At which biaxial strain in the (0001) plane does Hf2CrN3 (P-3m1) have a net spin moment per atom of 0.25 μB? A deviation of up to 0.01 μB is accepted. The search uses PBE calculations run in FLEUR. Runs are possible only at the following settings: 0, +1.5, +3 and +4.5 %.

Run 1: 0 %. Result: 0.34 μB.

The first run used a setting at one end of the range. Its result was too high. Only settings on one side now remain. The next run uses +3 %. It gives 0.29 μB.

By a straight line through the last two points, the target lies near +5.4 %. +4.5 % is the nearest setting available. It yields 0.25 μB.

The tolerance is met. The search concludes with three runs in total.